Target: a strain normal to the plane of -0.71 % for Zn3TlAs2P (P-6m2), within 0.09 %. Parameter: biaxial strain in the (0001) plane. Method: PET-OMat-S in UPET. Only the settings -1, -0.5, +0.5 and +1 % can be run.

Run 1 at -1 % gives 0.87 %. The current result is too high. Since a crystal that is stretched in a plane usually gets thinner across it, the next run uses +0.5 %, on the side this indicates. It gives -0.47 %. A straight line through the last two runs reaches the target at about +0.77 %. The nearest available setting is +1 %, which gives -0.94 %. No setting satisfies the tolerance. The neighbouring settings +0.5 % and +1 % bracket the target of -0.71 %, and of these +1 % comes closest, with -0.94 %. Interpolating linearly between them places -0.71 % at about +0.76 %.